The target is a band gap of 0.59 eV, within 0.07 eV, and the candidates are 14 crystals of space group P3m1 that contain sulfur. Calculations with WC in FLEUR are run for one of them at a time. The crystal structures were relaxed beforehand with r2SCAN.

We already know the mean atomic mass of all candidates, as follows.

| candidate | mean atomic mass (u) |
|---|---|
| Mg2SeS | 39.91 |
| Zn3CdSeS3 | 60.46 |
| Mg3HgSe2S2 | 61.95 |
| ZnPb3Se2S2 | 113.63 |
| CdZnS2 | 60.48 |
| Cd3HgTe2S2 | 107.14 |
| Zn3HgSeS3 | 71.49 |
| Zn3HgTe2S2 | 89.51 |
| Cd5HgS6 | 79.58 |
| Zn3SeS2 | 56.54 |
| CdPbS2 | 95.93 |
| AlAgS2 | 49.74 |
| MgZn3SeS3 | 49.45 |
| ZnCd3Se2S2 | 78.08 |

We are guided by earlier results for crystals of space group P3m1 that contain sulfur, in which those with a higher mean atomic mass mostly show a smaller band gap. The first candidate is MgZn3SeS3, and its band gap comes out as 1.54 eV. Since the value is too high, we pick a candidate with a higher mean atomic mass. That is Cd5HgS6, at 79.58 u, which yields 0.54 eV. That matches the target of 0.59 eV, so this crystal is the one sought.